# Candidates among crystals with the half-Heusler structure with a prescribed effective electron mass

Sought: a crystal among 13 crystals with the half-Heusler structure whose effective electron mass is 0.93 mₑ, within 0.05 mₑ. The effective electron mass is obtained with LDA in FLEUR, for one candidate at a time. The structures used here were obtained beforehand by relaxation with PBEsol. The following table lists the candidates together with their band gap, taken from earlier calculations.

```
candidate,band gap (eV)
TiPdGe,0.718
HfNF,3.769
HfNiSi,0.741
TaFeSb,0.826
VCoSi,0.499
LuNiP,0.529
TiNiGe,0.674
ZrCoBi,1.009
HfPtSi,1.338
ZrPdGe,0.701
ZrCoSb,1.076
ZrPtGe,1.254
TiCoSb,1.097
```

In the earlier results for crystals with the half-Heusler structure, the effective electron mass was mostly larger for crystals whose band gap is larger. This trend guided the order in which candidates were examined.

First, TiPdGe is calculated, giving an effective electron mass of 1.17 mₑ.

The last value lies above the target. Moving to a smaller band gap, VCoSi (0.499 eV) is calculated, and 0.32 mₑ is obtained.

The straight line through the two latest results indicates a band gap of about 0.656 eV. Among those left, TiNiGe, at 0.674 eV, is nearest. It yields 0.91 mₑ.

The target of 0.93 mₑ is matched within the tolerance by this crystal, and the search was closed after three runs.